### GaCuAsCl (I2_12_12_1): solving for the biaxial strain in the (100) plane that yields a given band gap

Goal of this workflow: a band gap of 0.216 eV (within 0.005 eV) for GaCuAsCl (I2_12_12_1), reached by adjusting the biaxial strain in the (100) plane. Each run is a PBE calculation in VASP 6.6.1. The settings available for a run are -2.4, -1.6, -0.8 and 0 %, and nothing in between.

Our first setting is -2.4 %, which gives 0.312 eV. With the first run at the end of the range already too high, every remaining candidate lies on one side. The workflow picks -1.6 % and obtains 0.279 eV.

A straight line through the last two runs reaches the target at about -0.07 %. The nearest available setting is 0 %, which gives 0.219 eV. This is within the tolerance of the target, so the search stops here.